Target: a transverse strain of 0.8 % ± 0.1 % for Cu2SnS3 (Cm). Setting varied: strain along [100] under uniaxial stress. Method: PBEsol in VASP. Runs are available only at -2, -1, +1 and +2 %.

The search starts at +2 %, where the value is -0.8 %. The result so far is too low. Since a crystal that is stretched in one direction usually shrinks across it, the next run uses +1 %, which gives -0.4 %. A straight line through the last two runs reaches the target at about -2.0 %. The nearest available setting, -2 %, gives 0.8 %. The value falls inside the tolerance, and the search ends here.

The table below lists all runs described above in the order in which they were made.

| strain (%) | transverse strain (%) |
|---|---|
| 2 | -0.8 |
| 1 | -0.4 |
| -2 | 0.8 |